**Finding the share of Bi replaced by Sb that sets the density of Bi3As5Te6 (Pm)**

Task: find the share of Bi replaced by Sb at which Bi3As5Te6 (Pm) has a density of 6.9 g/cm³, within 0.1 g/cm³. The runs use r2SCAN in VASP. The available settings are 0, 33.3, 66.7 and 100 %, and no others.

We begin at 66.7 % and get 6.4 g/cm³. This is too low. One run does not show which way to go. So a second run is made at 100 %. It gives 6.1 g/cm³. From the last two runs, a straight line puts the target at about 11 %. The nearest setting is 0 %. There we get 6.9 g/cm³. This is within the tolerance of the target value. We stop here after three runs.

For reference, the table below shows each run in turn.

| share replaced (%) | density (g/cm³) |
|---|---|
| 66.7 | 6.4 |
| 100 | 6.1 |
| 0 | 6.9 |